For Al2GaP3 (P3m1), the strain along [0001] under uniaxial stress was sought at which the volume per atom equalled 20.06 Å³ to within 0.02 Å³. All runs used PET-OMAD-S+D3(BJ) in UPET. Runs were possible only at 0, +1, +2 and +3 %.

Run one was done at 0 % and gave 19.83 Å³. The last result was too low. The next setting, +1 %, was chosen on the side indicated by the fact that stretching a crystal usually gives it more volume. It gave 19.94 Å³. A linear estimate from the last two results put the target at about +2.1 %. The run was made at +2 %, the closest setting, and gave 20.05 Å³. The tolerance was met, and the search ended here.